At which biaxial strain in the (100) plane does the density of NaTi2BiO6 (C2/m) come to 4.342 g/cm³, within 0.009 g/cm³? I answered this with calculations using CHGNet 0.3.0 in the chgnet package. Only -2, -1, 0, +1 and +2 % can be used as settings.

The first run, at 0 %, gives 4.417 g/cm³. At this point the result was too high. It is known that stretching a crystal usually lowers its density, so the next run used +2 % and gave 4.336 g/cm³. This is within the tolerance of the target, so I stopped the search here.